To find which of 8 crystals of space group Cm reaches a band gap of 1.39 eV within 0.05 eV, calculations with HSE06@PBE in GPAW are made candidate by candidate. The structures used here had been relaxed beforehand with PBEsol.

Each candidate's mean atomic mass is known beforehand and appears in the table below.

| candidate | mean atomic mass (u) |
|---|---|
| Cd2SeS | 84.0 |
| YAl2Ga2InAs6 | 70.6 |
| Zn2GeO3 | 41.9 |
| Al3InSn2O8 | 40.1 |
| Cs2Ge2Br3Cl3 | 75.7 |
| BaSrZrHfO6 | 59.1 |
| Al4Ga2Sb3As3 | 69.8 |
| Al2GaIn2Sb5 | 96.2 |

The choice is guided by earlier results for crystals of space group Cm: in these, a higher mean atomic mass mostly comes with a smaller band gap.

1. To begin with, BaSrZrHfO6 is calculated and yields 5.55 eV.
2. That is too high, so a crystal with a higher mean atomic mass comes next: Al2GaIn2Sb5, whose mean atomic mass is 96.2 u. It gives 1.00 eV.
3. Next, because the value is too low, comes Cd2SeS, whose mean atomic mass of 84.0 u is lower. Its result is 1.69 eV.

No crystal was found. According to the guiding rule and the values computed so far, the wanted structure should have a mean atomic mass between 84.0 u and 96.2 u, but no untried candidate has a value in that range. The closest result was the 1.69 eV obtained for Cd2SeS.